## Determination of the strain along [010] under uniaxial stress that gives Cu2AgGe (Pm) a specified mean nearest-neighbour distance

The search concerns Cu2AgGe (Pm) and asks which strain along [010] under uniaxial stress brings its mean nearest-neighbour distance to 2.556 Å, within 0.001 Å. The answer is obtained from r2SCAN calculations in VASP 6.6.1. Calculations are available only at -4.5, -3, -1.5 and 0 %.

At 0 %, the starting point, the calculation gives 2.562 Å. Because stretching a crystal usually moves its atoms apart, a value that is too high points to −1.5 % as the next setting. This run gives 2.556 Å. This lies within the tolerance, and no further runs are required.